The goal is a minimum direct gap of 0.24 eV for Si7Ge (Pm), within 0.02 eV, by adjusting the strain along [001] under uniaxial stress. The runs below were done with r2SCAN in VASP. Only the following settings can be run: -2.4, -1.2, 0, +1.2 and +2.4 %.

Starting at 0 %, the calculation gives 0.60 eV. This is too high. One run does not show which direction to move in, so the second run is at −1.2 %, giving 0.42 eV.

A straight line through the last two runs reaches the target at about −2.4 %. The nearest available setting is −2.4 %, which gives 0.24 eV. That counts as a match for the target, and the search is finished after three runs.